This search addresses the biaxial strain in the (001) plane at which Fe2NiB (I-4) attains a mean nearest-neighbour distance of 2.1239 Å (tolerance 0.0006 Å), using SevenNet 0.13.0 at the SevenNet-l3i5 level. The accessible settings were limited to 0, +0.5, +1 and +1.5 %, and no intermediate values were considered.

An initial run at 0 % yields 2.1110 Å. The value obtained so far was too low. Since stretching a crystal usually moves its atoms apart, the search was moved to +1 %, where 2.1206 Å was obtained. Linear estimation based on the last two runs gives a setting of about +1.34 %. The run at +1.5 %, the closest available, results in 2.1237 Å. The result falls within the tolerance, and the search was terminated at this point.